# Pt3Sb (I4/mmm): finding the shear strain between [100] and [001] that gives a wanted mean nearest-neighbour distance

We looked for the shear strain between [100] and [001] at which the mean nearest-neighbour distance of Pt3Sb (I4/mmm) comes to 2.766 Å, allowing a tolerance of 0.001 Å. Each run used PET-OMAD-S in UPET. Calculations are available only at the following settings: 0, +0.75, +1.5 and +2.25 %.

Starting from 0 %, the first result is 2.775 Å. The first run sat at one end of the available settings and its value came out too high. That leaves only the settings on one side, so the next run uses +0.75 %, which gives 2.767 Å. This is within the tolerance of the target, so the search stops here after two runs.